The aim was to find which of 14 crystals of space group P3m1 has a volume per atom of 23.041 Å³, within 0.500 Å³. Candidates were calculated one after another using rVV10 in the unnamed plane-wave code.

For all candidates, the mean atomic mass is known in advance, as listed below.

```
candidate     mean atomic mass (u)
ZnPbS2                          84
NbMoTeSe3                       92
Si7GeC8                         23
TiSn3Se3S5                      67
ReW3TeS7                        91
Au8WSe6S                       142
ZnPbTe2                        132
TaMoTe2S2                       99
ZnPbSe2                        108
WSnSe2S2                        87
W2Sn2Te3SeS4                   100
W2MoS6                          73
YGaGe2Se5                       78
Cd2FeBr5Cl                      80
```

In earlier results for crystals of space group P3m1, crystals whose mean atomic mass is higher mostly have a larger volume per atom. We rely on this trend when selecting candidates. For the first candidate, ReW3TeS7, the volume per atom came out as 19.305 Å³. Since the value was below the target, we chose a crystal with a higher mean atomic mass. The choice was ZnPbSe2, at 108 u, which gave 30.683 Å³. A straight line through the last two results puts the target at a mean atomic mass of about 97 u. Of the remaining candidates, TaMoTe2S2 comes nearest, at 99 u, and it gave 23.021 Å³. It is therefore the crystal that was looked for. The search required three runs.